**Search over pressure for a target lattice parameter a in HfNb5CN5 (P3m1)**

Objective: a lattice parameter a of 3.146 Å ± 0.002 Å for HfNb5CN5 (P3m1), reached by adjusting the pressure. Method: MACE-MPA-0, run in MACE. The available settings are limited to 0, 4, 8 and 12 GPa, and no runs are possible in between.

Starting at 0 GPa, the result is 3.182 Å.

The result so far is too high, and pressure usually shortens the lattice parameters. On that basis the search continues with 8 GPa, which returns 3.157 Å.

A straight line through the last two runs reaches the target at about 11.5 GPa. The nearest available setting, 12 GPa, gives 3.146 Å.

This agrees with the target within tolerance, which ends the search.